This search goes through 16 crystals that contain zirconium to find a Debye temperature of 561.63 K, within 20.00 K. One candidate is calculated at a time, using PET-OMAD-S in UPET 0.3.1.

Known values of the mean nearest-neighbour distance, from earlier calculations, are listed for each candidate below.

| candidate | mean nearest-neighbour distance (Å) |
|---|---|
| ZrTi4N5 (R-3m) | 2.123 |
| ZrTi2WN2 (Amm2) | 2.062 |
| ZrNb2MoN4 (P-3m1) | 2.207 |
| Zr2SiC (Pmc2_1) | 2.334 |
| Zr2VWN4 (Cm) | 2.142 |
| ZrInCu2 (Heusler) | 2.746 |
| ZrPd3 (Cu3Au type) | 2.806 |
| ZrSiO4 (Cmmm) | 1.850 |
| Zr3TiSi4 (Pm) | 2.559 |
| Zr3TiNi4Sn4 (P-43m) | 2.595 |
| ZrHfTi2Si3Ge (Pm) | 2.547 |
| ZrNbSiC (R3m) | 2.343 |
| ZrTaNb2N4 (P-6m2) | 2.189 |
| ZrTiVN3 (P-3m1) | 2.115 |
| ZrSnS4 (I-4) | 2.407 |
| MgZrH6 (R-3m) | 1.955 |

In crystals that contain zirconium, as earlier results show, the Debye temperature mostly falls as the mean nearest-neighbour distance rises: a larger mean nearest-neighbour distance goes with a lower Debye temperature. This guides the search. The first candidate is MgZrH6. Its Debye temperature comes out as 692.99 K. The result is above the target. A crystal with a larger mean nearest-neighbour distance is next, Zr2VWN4 at 2.142 Å, and it gives 613.73 K. The last two results, on a straight line, point to a mean nearest-neighbour distance of about 2.265 Å. Among those left, ZrNb2MoN4 is closest with 2.207 Å. Its result is 668.12 K. The value for ZrNb2MoN4 moved the wrong way. The rule of thumb based on the mean nearest-neighbour distance is only a guide, and the search continues. Since the value is too high, ZrSnS4 is chosen next for its larger mean nearest-neighbour distance, 2.407 Å. It gives 148.76 K. That is too low, so the next candidate has a smaller mean nearest-neighbour distance: Zr2SiC, with 2.334 Å. It gives 554.94 K. This crystal meets the target, which ends the search after five runs.